For Si2GeN4 (Pm), the strain along [001] under uniaxial stress is sought that gives a minimum direct gap of 3.823 eV to within 0.006 eV. Each setting is evaluated with PBEsol in VASP. Calculations are available only at -1.6, -0.8, 0, +0.8 and +1.6 %, so the question can be answered only for these settings.

For the first run, at 0 %, the value obtained is 3.777 eV. A second run at +1.6 % serves to find the direction, as the first value is too low. This run yields 3.669 eV. From a straight line through the latest two points, the target is expected at about −0.68 %. The next run therefore uses −0.8 %, the closest available setting, and yields 3.808 eV. Since the last step did not go far enough, the setting is moved further in the same direction, to −1.6 %, where the result is 3.822 eV. With this value inside the tolerance, no further runs are needed.